### Locating the number of layers at which HfSeS (P3m1) attains a required band gap

At which number of layers does the band gap of HfSeS (P3m1) come to 0.60 eV within 0.01 eV? This was determined from a series of PBE+D3(BJ) calculations performed with VASP 6.6.1. Runs are available at 1, 2, 3 and 5 layers and at no other settings.

The initial setting of 5 layers results in 0.58 eV.

Since the first run was made at an extreme setting and the value obtained was too low, the remaining settings all lie on one side. Of these, 3 layers is the next, and it gives 0.60 eV. With the target of 0.60 eV now matched within the tolerance, the search ends after two runs.